# Selecting one of the crystals of three elements by its band gap

This search goes through 11 crystals of three elements to find a band gap of 4.64 eV within 0.10 eV. The calculations use PBE0 in VASP 6.6.1, one candidate at a time. The crystal structures had been relaxed beforehand with a different method, PBEsol.

For all candidates, the mean atomic mass is known in advance, as listed below.

| candidate | mean atomic mass (u) |
|---|---|
| Zn5Te3Se2 (I-4m2) | 86.8 |
| Si10Ge5Sn (P1) | 47.7 |
| Mg3ZnO4 (P3m1) | 25.3 |
| TiSi3O8 (C2/m) | 21.7 |
| Ru2TeSe3 (P2_1) | 94.4 |
| BaIF (P4/nmm) | 94.4 |
| ZnGa2S4 (Ama2) | 47.6 |
| In2SbAs (P-4m2) | 106.6 |
| AlIn3P4 (P-4m2) | 61.9 |
| ZnGa2S4 (I-4) | 47.6 |
| GaInP2 (R3m) | 61.6 |

For crystals of three elements, earlier results link the mean atomic mass to the band gap. Those with a higher mean atomic mass mostly have a smaller band gap. The search makes use of this trend.

The search starts with ZnGa2S4 (Ama2), which gives 3.41 eV. Since the value is too low, Mg3ZnO4 is taken next for its lower mean atomic mass of 25.3 u. The result is 4.66 eV. This value is within the tolerance. The search ends with this crystal, after two runs.